### Search over the pressure for a desired effective hole mass of TaAsO4 (Cmmm)

We want to find the pressure at which TaAsO4 (Cmmm) has an effective hole mass of 1.68 mₑ, allowing a tolerance of 0.02 mₑ. The calculations use PBEsol in GPAW. We were able to run the calculations at 0, 1.5, 3 and 4.5 GPa, and at no other settings.

A first calculation at 0 GPa gives a value of 2.07 mₑ.

Since the value from the first run is too high and that run already used the end of the range, every remaining candidate lies on one side. The next candidate, 1.5 GPa, gives 1.92 mₑ.

From a straight line through the latest two values, the target falls at roughly 3.9 GPa. Running the nearest setting, 4.5 GPa, gives 1.69 mₑ.

This is within the tolerance, and the search ends with three runs in total.